## Which of the crystals that contain scandium has the wanted Debye temperature

The target is a Debye temperature of 431 K, within 20 K, among 11 crystals that contain scandium. Each candidate's Debye temperature is calculated in turn with PBEsol in the unnamed code. The mean nearest-neighbour distance for each candidate, from earlier calculations:

\begin{tabular}{lr}
\hline
candidate & mean nearest-neighbour distance (Å) \\
\hline
Y3ScGa4In4N12 (P3m1) & 2.2266 \\
MgSc3O (Pm-3m) & 2.4049 \\
Sc3ZnGaCdO8 (R3m) & 2.0350 \\
La3ScO (Pm-3m) & 2.7263 \\
YScN2 (Pmmn) & 2.2835 \\
LuScV2O8 (I-4m2) & 1.7840 \\
YSc3N (Pm-3m) & 2.4781 \\
LuScSi2O7 (C2) & 1.7259 \\
Y2Sc5GaN8 (P4/mmm) & 2.2132 \\
ScAs (rock salt) & 2.7053 \\
Y3Sc2InP6 (P3m1) & 2.7091 \\
\hline
\end{tabular}

In earlier results for crystals that contain scandium, the Debye temperature was mostly lower where the mean nearest-neighbour distance was larger. I took this as the guide for the search.

First candidate: Y2Sc5GaN8, giving 746 K. The value is too high, so a larger mean nearest-neighbour distance is needed. La3ScO, at 2.7263 Å, gives 261 K. A linear estimate through the last two results puts the mean nearest-neighbour distance at about 2.5465 Å. The nearest remaining crystal, YSc3N at 2.4781 Å, gives 303 K. Since the value is too low, the next choice is Y3ScGa4In4N12, whose mean nearest-neighbour distance is smaller at 2.2266 Å. The result is 442 K. So this crystal is the one that was wanted, and no further candidates need to be checked.